At which share of Ga replaced by Al does the density of Ga2AsN (P-4m2) reach 5.8 g/cm³, within 0.1 g/cm³? We answer this with PBEsol calculations in VASP 6.6.1. For this question, the workflow performs runs at 0, 25, 50, 75 and 100 % and at no intermediate setting.

A first run at 50 % returns 4.8 g/cm³. The value lies below the target. A single run gives no direction, so we try 100 % next and obtain 3.8 g/cm³. Since the last step led away from the target, the next run goes to the opposite side, at 0 %, and returns 5.8 g/cm³. The result matches the target of 5.8 g/cm³ within the tolerance, and the search stops after three runs.

For reference, the following table lists the runs described above in chronological order.

```
share replaced (%)  density (g/cm³)
50                              4.8
100                             3.8
0                               5.8
```